Biaxial strain in the (001) plane at which InP (zinc blende) attains the wanted density

Sought is the biaxial strain in the (001) plane at which InP (zinc blende) has a density of 4.56 g/cm³, within 0.01 g/cm³. Calculations with PBE in GPAW are used. Only -2, -1, 0, +1 and +2 % are supported as settings for new runs.

The first run, at −1 %, gives 4.65 g/cm³.

It is known that stretching a crystal usually lowers its density. With the current value too high, +1 % was therefore chosen next, and 4.56 g/cm³ was obtained.

This result lies within the tolerance of the target value, so no further runs were made.